Question: at which strain along [010] under uniaxial stress does the density of BaSrHf2O6 (P4/mmm) reach 7.680 g/cm³, within 0.007 g/cm³? Calculations with SevenNet-0 in SevenNet answer it. Settings are limited to -2, -1, 0, +1 and +2 %.

The first run, at 0 %, gives 7.758 g/cm³. The current result is too high. This points to +1 %, because stretching a crystal usually lowers its density, and the run at +1 % gives 7.721 g/cm³.

A straight line through the last two runs reaches the target at about +2.1 %. The nearest available setting, +2 %, gives 7.683 g/cm³. This meets the target of 7.680 g/cm³ within tolerance, and no further runs are needed.